The question is which of 16 crystals of space group P3m1 that contain sulfur reaches a minimum direct gap of 0.36 eV, with a tolerance of 0.05 eV. Candidates are calculated individually with r2SCAN+D3(BJ) in VASP 6.6.1. The crystal structures were relaxed with PBE+D3(BJ) before these calculations. Each candidate's mean atomic mass is known beforehand and is given in the table below.

```
candidate    mean atomic mass (u)
GaInS2                       62.2
Ga4Tl4Se5S3                  99.2
Ga4SeS3                      56.8
Al4TeSe2S                    53.2
Al3Ga5Se6S2                  60.5
Al4Te2SeS                    59.3
ZnPbSeS                      95.9
Al2Ga5InS8                   48.4
GaIn3Se3S                    85.4
Ga3InSe3S                    74.1
In4TeSeS2                    91.2
Sn4Se5S3                     80.5
Ga3InSeS3                    62.4
Ga3InSe2S2                   68.3
In4TeSe2S                    97.1
Ga4In4Se5S3                  76.8
```

The candidates are crystals of space group P3m1 that contain sulfur. For such crystals of space group P3m1 that contain sulfur, earlier results link a higher mean atomic mass with a smaller minimum direct gap in most cases. The choice relies on this link.

1. The first calculation, for Al4Te2SeS, yields a minimum direct gap of 1.83 eV.
2. The value exceeds the target, so the search moves to a higher mean atomic mass. In4TeSe2S, at 97.1 u, gives 0.63 eV.
3. Since the value is above the target, a crystal with a higher mean atomic mass is chosen next. This is Ga4Tl4Se5S3 (99.2 u), which gives 0.37 eV.

The value falls inside the tolerance. This is the crystal the search was for.